Calculations with MS-B86bl in VASP are run on one candidate at a time to find which of 8 crystals of space group P-3m1 has a density of states near the Fermi level of 1.92 states/eV per atom, within 0.05 states/eV per atom. For each candidate, the volume per atom from earlier calculations is as follows.

```
candidate,volume per atom (Å³)
Ta4W5,16.495
TaNbN2,10.786
Al4W5,15.338
W5Mo4,15.685
Ti4W5,15.920
Pr2TeO2,21.225
Pr2SeO2,19.484
Nb4W5,16.554
```

For crystals of space group P-3m1, earlier data link a larger volume per atom to a higher density of states near the Fermi level in most cases, and this steers the selection.

1. Starting with Ti4W5, the calculated density of states near the Fermi level is 1.30 states/eV per atom.
2. Too low, so the search moves to a larger volume per atom and takes Pr2TeO2, with 21.225 Å³. The result is 1.91 states/eV per atom.

This crystal is the one sought, and the search ends.